For MoP (NiAs type), we search for the biaxial strain in the (0001) plane that gives a maximum zone-centre phonon frequency without LO shift of 450 cm⁻¹, with a tolerance of 1 cm⁻¹. The calculations use PBEsol in VASP. The settings we are able to run are -2, -1, 0, +1 and +2 %, and no others.

We start at 0 % and get 463 cm⁻¹.

We are above the target and do not yet know which way to go, so we also run at +2 %. That gives 450 cm⁻¹.

That falls within the tolerance, so the search is finished.